**Identifying a crystal with a target density of states near the Fermi level among crystals of space group Amm2 that contain nickel**

The task was to identify which of 9 crystals of space group Amm2 that contain nickel has a density of states near the Fermi level of 0.50 states/eV per atom within 0.01 states/eV per atom. The density of states near the Fermi level was computed successively for individual candidates with PBE in SIESTA. The following table gives the mean nearest-neighbour distance of the candidates, taken from earlier calculations.

```
candidate	mean nearest-neighbour distance (Å)
Ni5AuSn2	2.6008
YNiC2	1.8395
Ti3NiPd2Ge3	2.5127
NiAgO4	1.9928
AlNi	2.4731
NiPt5SiGe3	2.5070
La2NiPdSi4	2.5775
La2NiSi6	2.5250
CoNi2Pd3	2.5784
```

Earlier results establish a tendency within crystals of space group Amm2 that contain nickel: those with a larger mean nearest-neighbour distance mostly have a higher density of states near the Fermi level. The candidates were chosen with this in mind.

The calculation for YNiC2, taken first, gives 0.33 states/eV per atom. The value lies below the target. The next candidate, AlNi, has a larger mean nearest-neighbour distance of 2.4731 Å and gives 0.50 states/eV per atom. As this value matches the target within the tolerance, the search ends with this crystal, after two runs in total.